The task is to find, among 12 crystals that contain hafnium, a crystal with a maximum atomic spin moment of 0.689 μB give or take 0.090 μB. We work through the candidates one by one, using PBEsol in Quantum ESPRESSO. Before these calculations, all structures were relaxed with PBE.

Here are the values of density of states near the Fermi level for the candidates, known from earlier calculations.

| candidate | DOS within 0.2 eV of the Fermi level (states/eV per atom) |
|---|---|
| HfCoNiSi2 (I-4m2) | 0.7 |
| Hf2TiVN4 (P2/m) | 0.4 |
| HfCdCu2O4 (P-3m1) | 0.5 |
| Zr2HfCrN4 (R3m) | 0.3 |
| HfV3N4 (Cmmm) | 0.7 |
| Zr2HfVN4 (P4mm) | 0.5 |
| ZrHf2CrN4 (Pmm2) | 0.4 |
| Hf3MoSi4 (Pm) | 0.5 |
| HfCrWC3 (P3m1) | 0.4 |
| HfTiCrN3 (P3m1) | 0.4 |
| HfCrN2 (P4/mmm) | 0.4 |
| HfVC (P3m1) | 1.1 |

Among crystals that contain hafnium, a higher density of states near the Fermi level usually goes with a smaller maximum atomic spin moment, according to earlier results. This helps us decide which candidate to try next.

The search opens with HfCdCu2O4, whose calculated maximum atomic spin moment is 0.002 μB.

The result is below the target. We therefore move to a lower density of states near the Fermi level and try Zr2HfCrN4 (0.3 states/eV per atom), which gives 1.831 μB.

We are too high, which points to a crystal with a higher density of states near the Fermi level. With 0.4 states/eV per atom, Hf2TiVN4 fits, and it gives 0.718 μB.

This is the crystal that meets the target, found after three runs.